We want to find the pressure at which CaF2 (fluorite) attains a lattice thermal conductivity at 300 K of 8.8 W/(m K), to within 0.4 W/(m K). This is done with a series of calculations using PET-OMat-S in UPET. Runs can be made at 0, 2, 4 and 8 GPa, but not at values in between or beyond these.

We begin at 0 GPa, where the calculation yields 6.9 W/(m K).

An extreme setting was used for the first run, and the value it produced is too low. This leaves settings on one side only, and the natural next step is 2 GPa. That run gives 9.0 W/(m K). After two runs, the setting 2 GPa gives 9.0 W/(m K), which satisfies the target of 8.8 W/(m K).